**Screening crystals that contain tungsten by density**

Here the search runs over crystals, not settings: 11 crystals that contain tungsten, each calculated in turn with SevenNet-0 in SevenNet 0.13.0, until one has a density of 8.80 g/cm³ within 0.30 g/cm³.

We already have the mean atomic mass for all of them, as listed below.

| candidate | mean atomic mass (u) |
|---|---|
| TaW2Si6 (Fmmm) | 79.7 |
| CoWB (Pnma) | 84.5 |
| AgW (CsCl type) | 145.9 |
| GaCuW2O8 (P2) | 52.4 |
| WP (WC type) | 107.4 |
| WMoSi3Ge (Amm2) | 72.8 |
| NiW2 (fluorite) | 142.1 |
| CsW2Se6 (Fd-3m) | 108.3 |
| W2Mo4Si3C3 (P321) | 72.6 |
| WSiC2 (Pmc2_1) | 59.0 |
| Sr2WTeO8 (I-4) | 51.2 |

Earlier results show a rule for crystals that contain tungsten: if the mean atomic mass is higher, the density is mostly higher too. The choice follows this rule. Candidate one is NiW2, and its density is 14.90 g/cm³. The result is above the target, so we move to a lower mean atomic mass. The crystal TaW2Si6, at 79.7 u, gives 9.39 g/cm³. From the last two results, a linear estimate gives a mean atomic mass of about 73.0 u. We take WMoSi3Ge, the nearest remaining crystal at 72.8 u, and get 8.57 g/cm³. This crystal meets the target within the tolerance, and the search ends after three runs.